Which of 12 crystals that contain gallium has a band gap of 1.69 eV, to within 0.10 eV? To answer this, candidates are calculated one after another with LDA in SIESTA. All structures were first relaxed using PBEsol, and the present calculations were performed on these relaxed structures.

The candidates are listed below together with their mean atomic mass, which is known beforehand.

| candidate | mean atomic mass (u) |
|---|---|
| Al2GaInN4 (P3m1) | 37 |
| AlGaCo2 (P4/mmm) | 54 |
| Al5Ga3As5N3 (Cm) | 48 |
| TiGaNi2 (Heusler) | 59 |
| Ga4Sb3P (Pmm2) | 84 |
| Al2Ga2SiO8 (C2/m) | 27 |
| Ga3InO6 (R3) | 42 |
| Li2GaBO4 (C2/m) | 20 |
| VGaGeC (P3m1) | 51 |
| Al5GaN6 (P31m) | 24 |
| Al3Ga4P7 (R3m) | 41 |
| NaLiGa8 (C2/m) | 59 |

For crystals that contain gallium, earlier results indicate that the band gap is mostly smaller where the mean atomic mass is higher. This trend is used to choose the next candidate.

The search begins with TiGaNi2, which gives 0.00 eV.

This is too low, so a crystal with a lower mean atomic mass is taken next. The choice is Al3Ga4P7, with a mean atomic mass of 41 u, and it gives 1.37 eV.

The last two results, joined by a straight line, point to a mean atomic mass of about 37 u. Calculation for the nearest remaining candidate, Al2GaInN4 with 37 u, returns 1.42 eV.

Since the result is too low, the search moves to a lower mean atomic mass. The candidate Al2Ga2SiO8, whose mean atomic mass is 27 u, gives 3.32 eV.

No untried candidate has a mean atomic mass between 27 u and 37 u, which is the range indicated by the results so far and by the rule guiding the search. The search is therefore closed after four runs. The closest result was 1.42 eV, for Al2GaInN4.